Screening crystals that contain silicon by Debye temperature

Among 11 crystals that contain silicon, one with a Debye temperature of 405.5 K, within 10.0 K, was sought. Candidates were calculated one after another with PET-OMat-S in UPET 0.3.1.

Values of volume per atom for all candidates were available from earlier calculations and are tabulated below.

| candidate | volume per atom (Å³) |
|---|---|
| La2ZnSiO6 (P4/mmm) | 11.547 |
| Si3Ge (Cmcm) | 21.134 |
| NiRuSi (P-62m) | 12.509 |
| Ta3Si4Ge2 (C2) | 15.272 |
| Nb3Ir3Si2GeSn (Pm) | 17.602 |
| Si5SnN8 (Pm) | 11.542 |
| GaCuSiSe4 (Ama2) | 24.136 |
| Hf3Co4Ni2Si6 (Fmmm) | 13.411 |
| MnCo2Si (Heusler) | 11.158 |
| ZrTiPdSi3 (Amm2) | 16.044 |
| SiGe (NiAs type) | 18.421 |

The choice of candidates followed a trend seen in earlier results for crystals that contain silicon: where the volume per atom was larger, the Debye temperature was mostly lower.

The search began with Hf3Co4Ni2Si6, which gave 442.7 K. Too high. A larger volume per atom was sought, and Ta3Si4Ge2, at 15.272 Å³, gave 460.9 K. With Ta3Si4Ge2 the result moved away from the target, contrary to the rule of thumb. More than the volume per atom was involved, so the search went on. Since the value exceeded the target, Nb3Ir3Si2GeSn was chosen for its larger volume per atom of 17.602 Å³. Its result was 234.3 K. A straight line through the two latest results set the target near a volume per atom of 15.842 Å³, so ZrTiPdSi3, at 16.044 Å³, was calculated next. It gave 407.7 K. It matched 405.5 K within the tolerance, which identified it as the crystal looked for. The search took four runs.